# The formation energy of crystals that contain strontium and the search for a target value

Goal: a formation energy of -1.4155 eV/atom ± 0.1000 eV/atom among 12 crystals that contain strontium. Candidates are calculated one by one (PBEsol, the unnamed code).

Each candidate's volume per atom, taken from earlier calculations, is listed below.

```
candidate,volume per atom (Å³)
BaSr3Nb2Al2O12 (I4mm),12.127
K5BaSrSb3 (I-4m2),41.827
Sr2HfRuO6 (I4/m),12.689
Sr3TaNb2O9 (P-3m1),12.987
SrPt6B2 (P6/mmm),16.458
Sr2NiCuAs2 (P-6m2),21.316
Sr2ZrRuO6 (P4/mmm),13.027
BaSrZn2O4 (Amm2),14.361
Sr3Ca4La (Im-3m),42.974
SrTi2PbO6 (P4/mmm),11.913
Sr3SiO (Pnma),24.907
SrCuN (P6_3/mmc),14.720
```

The choice is guided by earlier results for crystals that contain strontium: a larger volume per atom mostly means a higher formation energy. For Sr2HfRuO6, tried first, the formation energy comes out at -2.6497 eV/atom. Too low, hence Sr3SiO, with volume per atom 24.907 Å³, which is larger. It gives -1.3818 eV/atom. This crystal is therefore the answer, found after two runs.